Locating the biaxial strain in the (0001) plane at which Ba3Nb2ZnO9 (P-3m1) attains a given volume per atom

We sought the biaxial strain in the (0001) plane at which the volume per atom of Ba3Nb2ZnO9 (P-3m1) reaches 14.448 Å³ to within 0.050 Å³, using PBE calculations in the unnamed code. Runs are available at -2.4, -1.2, 0, +1.2 and +2.4 % and at no other settings.

The search started at -1.2 %, where the value obtained was 13.832 Å³. The value obtained so far was too low. Since stretching a crystal usually gives it more volume, the next run used 0 %, which gave 14.063 Å³. A straight line through the last two points reaches the target at about +2.0 %. The nearest available setting is +2.4 %, which gave 14.547 Å³. With the target bracketed by the runs at 0 % and +2.4 %, the next point was taken at +1.2 %, giving 14.301 Å³. Although the target of 14.448 Å³ is bracketed by the results for +1.2 % and +2.4 %, two neighbouring settings, neither lies within the tolerance, so the search stops without a match. The closest result is 14.547 Å³, obtained with +2.4 %. Interpolating linearly, the target would be reached at roughly +1.9 %.